Target: a volume per atom of 9.148 Å³ ± 0.020 Å³ for Mg3FeB8 (Cmmm). Setting varied: biaxial strain in the (001) plane. Method: PBE, run in VASP 6.6.1. Runs are possible only at the following settings: 0, +0.5, +1 and +1.5 %.

Starting at 0 %, the result is 8.941 Å³.
So far the value is too low, and stretching a crystal usually gives it more volume. Hence the next run uses +0.5 %. Result: 9.021 Å³.
A linear estimate from the last two runs gives about +1.29 %. The next run uses the nearest setting, +1.5 %, and gives 9.179 Å³.
With the target between the results at +0.5 % and +1.5 %, the next setting is +1 %, giving 9.100 Å³.
The search ends without a match. Between +1 % and +1.5 % the result passes through 9.148 Å³, but neither run falls within the tolerance. +1.5 % comes closest with 9.179 Å³, and a straight line between the two results suggests about +1.30 %.

Summary of all runs, in chronological order:

```json
[
  {"strain (%)": 0, "volume per atom (Å³)": 8.941},
  {"strain (%)": 0.5, "volume per atom (Å³)": 9.021},
  {"strain (%)": 1.5, "volume per atom (Å³)": 9.179},
  {"strain (%)": 1, "volume per atom (Å³)": 9.100}
]
```